# Adjustment of thickness of a film with (100) faces to reach a set work function for NbP2 (C2/m)

The question was at which thickness of a film with (100) faces the work function of NbP2 (C2/m) would be 4.041 eV, with a tolerance of 0.020 eV. It was answered by runs with rev-vdW-DF2 in CP2K. Only the settings 3.9, 7.7, 11.6 and 15.4 Å were open to calculation.

The search began at 15.4 Å, where the calculation gave 4.000 eV.

The value from the first run was too low, and that run had already used a setting at the limit of the range. This left settings on one side only. The run with 7.7 Å gave 4.045 eV.

With this value inside the tolerance, the search was complete after two runs.